## Locating the strain along [010] under uniaxial stress that gives Zn4SiGe3N8 (P1) a chosen uniaxial stress

Calculations with r2SCAN, run in the unnamed code, are used to find the strain along [010] under uniaxial stress at which Zn4SiGe3N8 (P1) has a uniaxial stress of 3.91 GPa to within 0.50 GPa. Calculations are restricted to -2.4, -1.2, +1.2 and +2.4 %, with no values in between.

First run: -2.37 GPa at -1.2 %. +1.2 % is chosen next because the value is too low and more stretching needs more tensile stress. It gives 2.39 GPa.

The straight line through the two most recent runs meets the target at about +2.0 %. At +2.4 %, the nearest setting, the result is 4.78 GPa. Between +1.2 % and +2.4 % the result crosses 3.91 GPa, but no available setting gets close enough. The nearer of the two is +2.4 % (4.78 GPa). A straight-line estimate places the target at about +2.0 %.